**Selecting among crystals of three elements by band gap**

Among 13 crystals of three elements, one with a band gap of 2.53 eV, within 0.10 eV, is wanted. Calculations with SCAN in VASP 6.6.1 treat one candidate at a time. The crystal structures had been relaxed beforehand with a different method, PBE. The mean atomic mass of every candidate is already known. The table lists it.

| candidate | structure | mean atomic mass (u) |
|---|---|---|
| Ga2NiTe4 | P-42m | 101.22 |
| NaBS2 | R3m | 24.48 |
| Mg4TeSe3 | R3m | 57.72 |
| TaGaO4 | Cmc2_1 | 52.44 |
| SiSn2Pb7 | R3m | 171.59 |
| Hg4TeSe3 | P-43m | 145.86 |
| TiSnO4 | I4_1md | 38.43 |
| Ta3SbO10 | Pm | 58.90 |
| TiPdPt2 | P4mm | 136.11 |
| Y2GaH9 | P-3m1 | 21.38 |
| Ga3BP4 | R3m | 42.98 |
| TiAl2Co | P4/mmm | 40.19 |
| Nb2Mo4N3 | C2/m | 67.96 |

Among crystals of three elements, a higher mean atomic mass has in earlier results mostly gone together with a smaller band gap. The search draws on this tendency. A first calculation for Hg4TeSe3 gives a band gap of 0.00 eV. The result falls short of the target. We therefore turn to TiSnO4, whose mean atomic mass of 38.43 u is lower. Its value is 2.12 eV. This is too low, so a crystal with a lower mean atomic mass comes next. It is Y2GaH9, with a mean atomic mass of 21.38 u, and it gives 2.47 eV. The result falls within the tolerance around the target. This crystal is therefore the one looked for, found after three runs.